Biaxial strain in the (0001) plane as a means of setting the volume per atom of PdTe (NiAs type)

At which biaxial strain in the (0001) plane does the volume per atom of PdTe (NiAs type) attain 21.60 Å³, within a tolerance of 0.02 Å³? This question is addressed by r2SCAN calculations in the unnamed plane-wave code. In the present work, only the settings -0.75, 0, +0.75 and +1.5 % were accessible to calculation.

The search starts at +0.75 % and returns 21.90 Å³. The current value is too high. As stretching a crystal usually gives it more volume, the appropriate next setting is −0.75 %, for which the calculation returned 21.59 Å³. With this result inside the tolerance, the search is complete after two runs in total. Between the runs, a value of exactly 21.60 Å³ is expected near −0.702 %.